Search over biaxial strain in the (001) plane for a target strain normal to the plane of ScTaPb2O6 (Pmm2)

Target: a strain normal to the plane of -1.1 % for ScTaPb2O6 (Pmm2), within 0.1 %. Parameter: biaxial strain in the (001) plane. Method: PBEsol in VASP. Calculations are available only at the following settings: -1, -0.5, +0.5 and +1 %.

Run 1 at -1 % gives 1.4 %. The last value is too high. Because a crystal that is stretched in a plane usually gets thinner across it, the search moves to +0.5 %. The result there is -0.6 %. The linear estimate is +0.88 %. The next run is therefore at +1 %, and it gives -1.1 %. This is within the tolerance, and the search ends.